Our aim was to locate the share of Au replaced by Pt at which AgAu4 (P-1) has a density of 18.513 g/cm³, allowing a deviation of 0.100 g/cm³, and we did this through a series of PET-OMat-S calculations in UPET. The set of settings we were able to run comprises 0, 25, 62.5, 75 and 100 % and nothing else.

The first run, at 62.5 %, gave 17.801 g/cm³.

Since the value was below the target and one run alone gave no indication of direction, we tried 100 % next and obtained 18.515 g/cm³.

This lies within the tolerance, so the search ended here after two runs.

An interpolation between the runs puts the setting for exactly 18.513 g/cm³ at roughly 99.9 %.